**Setting the effective hole mass of WMoTeS3 (single layer) by biaxial strain in its plane**

Target: an effective hole mass of 1.97 mₑ for WMoTeS3 (single layer), within 0.07 mₑ. Setting: biaxial strain in its plane. Method: r2SCAN in VASP 6.6.1. The available settings are limited to 0, +0.8, +1.6 and +3.2 %.

The first run, at 0 %, gives 2.98 mₑ.
Run one used an extreme setting, and its value was too high. That leaves settings on one side only, and +1.6 % comes next, giving 2.00 mₑ.
This is close enough to 1.97 mₑ, and the search ends.